For Ni2Pd3PtSi3 (Amm2), the share of Pd replaced by Ru is sought at which the density of states near the Fermi level amounts to 0.474 states/eV per atom, with a tolerance of 0.020 states/eV per atom. Calculations with PBEsol in VASP serve to find it. The settings open to calculation are restricted to 0, 33.3, 66.7 and 100 %.

A value of 0.225 states/eV per atom results from the first run, at 0 %. A value that is too low was obtained in the first run, which used the end point of the range of settings. The remaining settings all lie on one side of it, and 33.3 % is taken next. It gives 0.461 states/eV per atom. The tolerance is thereby met, and no further runs are needed.